Here it is shown how one of 8 crystals with the zinc-blende structure can be found with a lattice parameter a within 0.0500 Å of 4.5820 Å. Each calculation is made with PBEsol+U in Quantum ESPRESSO and covers a single candidate.

The mean atomic mass of each candidate is already known and is listed in the following table.

\begin{tabular}{lr}
\hline
candidate & mean atomic mass (u) \\
\hline
CuI & 95.22 \\
MgS & 28.18 \\
ZnS & 48.72 \\
CdO & 64.20 \\
HgS & 116.33 \\
ZnO & 40.69 \\
CdS & 72.23 \\
MgO & 20.15 \\
\hline
\end{tabular}

Earlier results for crystals with the zinc-blende structure show that those with a higher mean atomic mass mostly have a larger lattice parameter a. This is used to guide the choice of the next candidate. To begin with, the lattice parameter a of MgS is calculated. It is 5.6481 Å. The result lies above the target. For this reason MgO is taken next, as its mean atomic mass is lower (20.15 u). A value of 4.5741 Å is obtained. This crystal is therefore the one that was looked for, and the search is complete.